We look for the biaxial strain in the (11-20) plane at which Li3P (P6_3/mmc) has a maximum zone-centre phonon frequency without LO shift of 494.6 cm⁻¹, within 1.0 cm⁻¹. The runs use PBE in VASP. Runs can be carried out at -0.5, 0, +0.5 and +1 % and at no other setting.

At 0 %, the first run yields 486.7 cm⁻¹. The value lies below the target. With only one run, the direction is unknown, so −0.5 % is tried next. It yields 494.7 cm⁻¹. This meets the target 494.6 cm⁻¹ within the tolerance. The search ends, having taken two runs.